Sought is the one among 13 crystals that contain magnesium whose formation energy equals -1.6612 eV/atom within 0.0900 eV/atom. Each candidate is calculated in turn with AM05 using SIESTA. Listed below is the volume per atom for each candidate, as found in earlier calculations.

```
candidate          volume per atom (Å³)
MgZnTe2 (R3m)                     31.54
Mg2Zn3O5 (Imm2)                   11.99
MgSnO2 (P4/nmm)                   13.97
MgZn4HgO6 (Cm)                    12.79
Mg3Zn3Te2Se4 (Cm)                 26.53
MgZn2Hg2O5 (C2/m)                 11.55
MgV2O6 (C2/m)                     12.97
MgTi2O5 (Cmcm)                    11.44
YMg (CsCl type)                   26.80
MgO (rock salt)                    9.58
MgPbSeS (R3m)                     23.50
MgZn2O3 (Cmc2_1)                  11.95
Mg2TaAlO6 (Fm-3m)                 10.94
```

Since earlier results for crystals that contain magnesium show a higher formation energy mostly where the volume per atom is larger, the candidates are chosen with this in mind.

Starting with MgZn2O3, the calculation gives -1.9380 eV/atom. The next candidate, MgSnO2, has a larger volume per atom (13.97 Å³), as the last result was too low. It gives -1.6879 eV/atom. That is close enough to -1.6612 eV/atom, so the search stops after two runs.